### Finding the pressure that gives Cs2TiBr3Cl3 (R3m) the wanted band gap

The task is to find the pressure at which the band gap of Cs2TiBr3Cl3 (R3m) reaches 1.513 eV, within 0.010 eV. We answer this with PBEsol calculations in the unnamed code. The settings we are able to run are 0, 1.5, 3 and 4.5 GPa, and no others.

The first run, at 4.5 GPa, gives 1.367 eV. The first run, at the outermost setting, gave a value that is too low. With that, the search can only move in one direction. Next comes 1.5 GPa, with a result of 1.520 eV. This value is close enough to the target, and we stop after two runs. Between the runs, an interpolation puts exactly 1.513 eV at roughly 1.64 GPa.